To find the pressure that brings the mean nearest-neighbour distance of InCu2Au (F-43m) to 2.6985 Å (tolerance 0.0050 Å), we ran a series of SevenNet-l3i5 calculations in SevenNet. Only the settings 0, 4, 8, 12 and 16 GPa are accessible in the present set of runs.

A first calculation at 0 GPa results in 2.7552 Å. At this stage the result was too high. It is known that pressure usually brings the atoms closer together, so 8 GPa was chosen next, giving 2.6968 Å. This lies within the tolerance, and the search for 2.6985 Å ended after two runs. The interpolated setting for exactly 2.6985 Å is about 7.77 GPa.